We determine, through calculations with r2SCAN in VASP 6.6.1, the pressure at which the effective hole mass of PbTiO3 (P4mm) equals 0.479 mₑ within 0.005 mₑ. Because the runs could be performed only at 0, 4, 8 and 16 GPa, the search for the wanted value is restricted to these settings.

The first run, at 16 GPa, gives 0.423 mₑ.

With the first run at a limit of the range and its value too low, the search could move in one direction only. It turned next to 4 GPa, and the result was 0.476 mₑ. The value is therefore acceptable, and the search concludes after two runs in total.